The search covers 17 crystals that contain barium. Its aim is a density of states near the Fermi level of 0.94 states/eV per atom, within 0.03 states/eV per atom. Each step is one calculation with PBE in SIESTA. The table below lists one value per candidate. That value is the volume per atom, taken from earlier calculations.

\begin{tabular}{lr}
\hline
candidate & volume per atom (Å³) \\
\hline
Ba2TiRuO6 (P4/mmm) & 13.08 \\
BaSrNb2O6 (P4/mmm) & 13.71 \\
BaTiTe3 (P6\_3/mmc) & 32.22 \\
BaCaNb2O6 (P4/mmm) & 13.51 \\
BaHgBi (P-6m2) & 36.44 \\
BaMgBi2Sb2 (Cm) & 34.32 \\
BaFeO3 (cubic perovskite) & 12.42 \\
BaSr3 (Fm-3m) & 52.93 \\
BaN2 (I4/mmm) & 18.78 \\
Ba3Mg2Bi3 (P-4m2) & 39.75 \\
Cs2BaZrS4 (P-3m1) & 31.32 \\
Ba3LaBi2 (Immm) & 42.84 \\
BaCaIN (Pmm2) & 33.63 \\
BaLuAl4Ge4 (P2/m) & 22.93 \\
BaNi2SbAs (I4mm) & 21.64 \\
BaAlPt (P-6m2) & 27.65 \\
BaAu4As2 (R-3m) & 22.59 \\
\hline
\end{tabular}

Among crystals that contain barium, a larger volume per atom mostly goes with a higher density of states near the Fermi level. This rule comes from earlier results. It is used to pick the next candidate.

First, BaHgBi is calculated. It gives 0.81 states/eV per atom.

The value is too low. The search moves to a larger volume per atom. For Ba3LaBi2, with 42.84 Å³, the result is 0.96 states/eV per atom.

This crystal is the one that was looked for.